## Search over strain along [100] under uniaxial stress for the uniaxial stress of CoNiPt2Ge4 (Pm)

Which strain along [100] under uniaxial stress brings the uniaxial stress of CoNiPt2Ge4 (Pm) to -1.0 GPa, within 0.2 GPa? vdW-DF-C09 calculations in SIESTA 5.4.2 are made at several settings to find out. The available settings are limited to -1.6, -0.8, +0.8 and +1.6 %.

The first run, at -1.6 %, gives -2.0 GPa. So far the value was too low. The next setting, -0.8 %, lies on the side indicated by the fact that more stretching needs more tensile stress. Its result was -1.0 GPa. This is within the tolerance. The search ends after two runs.